# The elastic constant C44 of crystals of space group P3m1 that contain carbon and a search for a chosen value

Among 16 crystals of space group P3m1 that contain carbon, I searched for the one whose elastic constant C44 is 124.77 GPa, with a tolerance of 7.00 GPa. I calculated the elastic constant C44 for each candidate in turn using PET-MAD-S 1.6 in UPET 0.3.1.

The following table shows the formation energy of the candidates, as known from earlier calculations.

| candidate | formation energy (eV/atom) |
|---|---|
| TaVC | -0.614 |
| Si4SnPbC4 | 0.282 |
| ZrTa2SiC4 | -0.190 |
| Si4SnC5 | -0.006 |
| Ti3Ta2NbC6 | -0.914 |
| TaNbC2 | -0.717 |
| Ta2VCN2 | -1.048 |
| Ge4SnC | 0.543 |
| NbSi4C5 | -0.187 |
| Hf3Al2WC2 | -0.609 |
| Nb2MoCN2 | -0.902 |
| HfTi2CN2 | -1.695 |
| WMoC | -0.054 |
| MoSi3C4 | -0.052 |
| Si6SnC9 | 0.468 |
| NbSi3C4 | -0.148 |

For crystals of space group P3m1 that contain carbon, earlier results suggest that the elastic constant C44 is mostly lower when the formation energy is higher. I used this rule to pick candidates.

I started with MoSi3C4, which gave 96.76 GPa.

To bring the result up, I went to ZrTa2SiC4, which has a lower formation energy (-0.190 eV/atom). Its result was 82.50 GPa.

For ZrTa2SiC4, the value went in the wrong direction, which shows that the formation energy alone does not decide the result. I kept on with the search. Since the result was below the target, I moved to a lower formation energy and tried Hf3Al2WC2 (-0.609 eV/atom), which gave 127.48 GPa.

That meets the target of 124.77 GPa within the tolerance, so this is the crystal I wanted, found after three runs.